Calculations with PBEsol in GPAW are used to search 12 crystals of four elements for one with a mean nearest-neighbour distance of 1.694 Å, within 0.040 Å. Only one candidate is calculated at a time. Values of mean atomic mass, already available for all candidates, are listed here.

```
candidate	structure	mean atomic mass (u)
Cd2Cu2AsP	P-6m2	76
Ti2GaSeS2	C2	51
Ti2MnPbO6	R3	45
NbWAs2P2	Cm	81
TiTaWC3	C2/c	75
SiGeSnO6	P2	35
Rb2CdI3Cl	Immm	100
Mg2Cu2AsP	P-6m2	47
Sc2PdPtBi2	R3m	135
BaLaBiI8	C2	136
Ta3WSi2Ge2	Pm	116
Y4Al4SiGe3	Amm2	59
```

Earlier results for crystals of four elements show a tendency for a higher mean atomic mass to go with a larger mean nearest-neighbour distance, and this tendency guides the search. The search is begun with Ti2GaSeS2, for which 2.473 Å is obtained. This is too high, so a crystal with a lower mean atomic mass is taken next: Ti2MnPbO6, whose mean atomic mass is 45 u. It gives 1.965 Å. As the result is too high, SiGeSnO6 is taken next, its mean atomic mass of 35 u being lower. The calculation gives 1.702 Å. The search is concluded here, as this crystal gives the required value.